The goal is a mean nearest-neighbour distance of 2.4546 Å for Mo2Se3S (single layer), within 0.0006 Å. We change the strain along the line at right angles to a shortest lattice vector under uniaxial stress and calculate the mean nearest-neighbour distance with PBEsol, using VASP. The available settings are -1, 0, +1 and +2 %. No other values can be used.

We start at 0 %. The result is 2.4527 Å.

The value so far is too low. Since stretching a crystal usually moves its atoms apart, we move to +1 %. It gives 2.4557 Å.

The closest result is 2.4557 Å, from +1 %. It is still outside the tolerance. The target 2.4546 Å lies between the results for the neighbours 0 % and +1 %. A straight line between these results crosses the target at about +0.6 %.